The biaxial strain in the (0001) plane at which the volume per atom of Sc4Ga2PtIr (R-3m) reaches 17.82 Å³, within 0.03 Å³, was sought by calculations at the PBEsol level with Quantum ESPRESSO. Only the settings -1.6, -0.8, 0, +0.8 and +1.6 % can be used for the runs.

A first calculation was made at 0 %, yielding 17.45 Å³. So far the result is too low. It is known that stretching a crystal usually gives it more volume. Accordingly, +1.6 % is chosen as the next setting, and 17.80 Å³ is obtained. The target of 17.82 Å³ is thus met within the tolerance, and the search is ended after two runs.